For 11 films with (100) faces, the question is which one reaches a maximum atomic spin moment of 2.01 μB within 0.10 μB. One candidate after another is calculated with PBE, using GPAW.

The following table lists the mean nearest-neighbour distance of each candidate, known from earlier calculations.

```
candidate	crystal structure	film	mean nearest-neighbour distance (Å)
CaCo2P2(100)	I4/mmm	5.8 Å	2.3074
LaMnFeGe2(100)	I-4m2	8.2 Å	2.4981
VO2(100)	rutile	6.9 Å	1.8455
MnCdTe2(100)	Pmn2_1	9.2 Å	2.7204
FeCoB2(100)	Pmn2_1	4.5 Å	1.9438
Mn2Al5(100)	P4/mbm	4.4 Å	2.5503
Fe2SiGe(100)	P2_1	4.6 Å	2.3457
CrGeTe2(100)	Pnnm	13.6 Å	2.8075
MnP(100)	–	8 Å, P at the surface	2.2941
Mn2HgS3(100)	Imm2	4.1 Å	2.3705
FeCl2(100)	rutile	8.9 Å	2.4158
```

Guided by earlier results for films with (100) faces, in which a larger mean nearest-neighbour distance mostly came with a larger maximum atomic spin moment, the search picks its candidates accordingly.

1. As a starting point, MnP(100) is calculated, giving a maximum atomic spin moment of 2.45 μB.
2. The value is above the target. Moving to a smaller mean nearest-neighbour distance, the search turns to FeCoB2(100) (1.9438 Å), which gives 1.93 μB.

With this value inside the tolerance, the search is complete after two runs.